# Searching crystals of three elements for a target mean nearest-neighbour distance

PBE calculations in VASP 6.6.1, one candidate at a time, are used to find which of 14 crystals of three elements has a mean nearest-neighbour distance of 1.980 Å to within 0.040 Å. Known mean atomic mass of each candidate:

```
candidate  structure  mean atomic mass (u)
CdSn2S3        P-3m1                 74.33
FePdPt          P3m1                119.12
Mn3HgTe4       P-3m1                109.48
CoNiMo2         Pmmm                 77.38
Cd3HgSe4          Pm                106.71
Al4SbP3          R3m                 40.33
Rb2PtSi2       P-3m1                 84.44
Ni2CuO3        P-3m1                 38.15
LiTaS2      P6_3/mmc                 63.00
VRuO3            R3c                 40.00
Cu2HN            R3m                 35.53
GeSeS           Imma                 61.22
KNbO3           C2/m                 36.00
GaCuS2          P3m1                 49.35
```

The choice of candidates follows a trend seen earlier for crystals of three elements. Those with a higher mean atomic mass mostly have a larger mean nearest-neighbour distance. Al4SbP3 is calculated first and gives 2.415 Å. Above target. Next is Cu2HN, with a lower mean atomic mass of 35.53 u: 1.525 Å. Below target. Next is VRuO3, with a higher mean atomic mass of 40.00 u: 1.955 Å. This crystal is the one that was looked for, and the search ends.